# Locating a required transverse speed of sound among crystals of two elements

Among 13 crystals of two elements, a crystal with a transverse speed of sound of 7.370 km/s, within 0.200 km/s, is sought. Candidates are calculated one after another with optB88-vdW, using CP2K.

Earlier calculations provide the mean nearest-neighbour distance for every candidate. These values are given in the following table.

| candidate | structure | mean nearest-neighbour distance (Å) |
|---|---|---|
| PdTe | zinc blende | 2.6491 |
| AlAg3 | Cu3Au type | 2.9098 |
| NbN | NiAs type | 2.2189 |
| VC | rock salt | 2.0840 |
| NiSi2 | fluorite | 2.3680 |
| SiC | zinc blende | 1.8954 |
| PbSe | rock salt | 3.1414 |
| TaN | NiAs type | 2.2346 |
| LuS | rock salt | 2.6803 |
| ScPd3 | Cu3Au type | 2.8312 |
| NbC | rock salt | 2.2539 |
| RuSi | CsCl type | 2.5558 |
| SiGe | P-6m2 | 2.4202 |

For crystals of two elements, the transverse speed of sound is mostly lower where the mean nearest-neighbour distance is larger, according to earlier results. This relation informs the selection.

1. The first calculation concerns PbSe. Its transverse speed of sound comes out at 1.875 km/s.
2. The result lies below the target. Moving to a smaller mean nearest-neighbour distance, the next candidate is NbN (2.2189 Å), which gives 4.636 km/s.
3. Since the value falls short of the target, the next candidate should have a smaller mean nearest-neighbour distance. The calculation for SiC, whose mean nearest-neighbour distance is 1.8954 Å, gives 7.838 km/s.
4. A straight line through the last two results puts the target at a mean nearest-neighbour distance of about 1.9427 Å. Of the remaining candidates, VC comes closest (2.0840 Å), and it gives 6.042 km/s.

The search is concluded without a match. On the basis of the results so far and the rule guiding the search, the desired crystal should have a mean nearest-neighbour distance between 1.8954 Å and 2.0840 Å, yet none of the untried candidates falls within that interval. The closest result was that of SiC, at 7.838 km/s.